Screening crystals that contain silicon for a target mean nearest-neighbour distance

The aim here is to find which of 14 crystals that contain silicon has a mean nearest-neighbour distance of 2.4675 Å within 0.0300 Å, calculating the mean nearest-neighbour distance with PBEsol in GPAW for one candidate at a time.

Known values of the mean atomic mass for all candidates are collected in the following table.

| candidate | structure | mean atomic mass (u) |
|---|---|---|
| Si14GeSn | Amm2 | 36.53 |
| Nb3Si | Cu3Au type | 76.70 |
| SiGe6Sn | Pm | 72.82 |
| Si4Ge4SnPb3 | Cm | 95.26 |
| Si2Ge | Imma | 42.93 |
| SiSn3O8 | Immm | 42.68 |
| Hf4Si4TeS3 | I4mm | 87.51 |
| NiSi2 | I4/mcm | 38.29 |
| CoPtSi | half-Heusler | 94.03 |
| W6Si2Ge | P-62m | 136.87 |
| Mo3Si4Ge2 | Fmm2 | 60.61 |
| Pd3Ru3Si2Ge | P-6 | 83.47 |
| NbSiAs | P4/nmm | 65.30 |
| Si4SnC5 | I-4m2 | 29.11 |

Earlier results for crystals that contain silicon show that those with a higher mean atomic mass mostly have a larger mean nearest-neighbour distance, and this guided the choice of candidates. CoPtSi is taken first, and its mean nearest-neighbour distance comes to 2.4005 Å. The value is too low, which points to a crystal with a higher mean atomic mass, and Si4Ge4SnPb3, whose mean atomic mass is 95.26 u, yields 2.4871 Å. This is the crystal that was sought, and the search ends here.